Screening of crystals that contain oxygen with respect to mean nearest-neighbour distance

A crystal with a mean nearest-neighbour distance of 2.2004 Å, within 0.0300 Å, was searched for among 13 crystals that contain oxygen. To this end, the mean nearest-neighbour distance was computed with VASP 6.6.1, using PBE, for one candidate at a time.

The candidates are listed below together with their known mean atomic mass.

| candidate | structure | mean atomic mass (u) |
|---|---|---|
| Mg4SiSnO8 | C2/m | 27 |
| Sr2PtTeO6 | I4/m | 59 |
| ZnFeO2 | Pmmm | 38 |
| La5ScO9 | P3m1 | 59 |
| TaV2PO10 | Pm | 34 |
| MgZnGe2O6 | R3 | 33 |
| LiTi2O3 | P-3m1 | 25 |
| Zn2CuGeO4 | R3m | 41 |
| Be3CoO4 | Amm2 | 19 |
| NbV2MoO8 | Cmmm | 35 |
| Al3GaO6 | R32 | 25 |
| TiVO4 | Imm2 | 27 |
| Eu2SeO | R-3m | 100 |

Among crystals that contain oxygen, a higher mean atomic mass has been found in earlier results to go mostly with a larger mean nearest-neighbour distance, and the selection was guided accordingly.

1. Initially, Be3CoO4 was calculated, and its mean nearest-neighbour distance was found to be 1.6677 Å.
2. Since the value fell short of the target, Sr2PtTeO6, with a higher mean atomic mass of 59 u, was calculated next, yielding 2.1861 Å.

Since this result lies within the tolerance, the search was concluded with this crystal.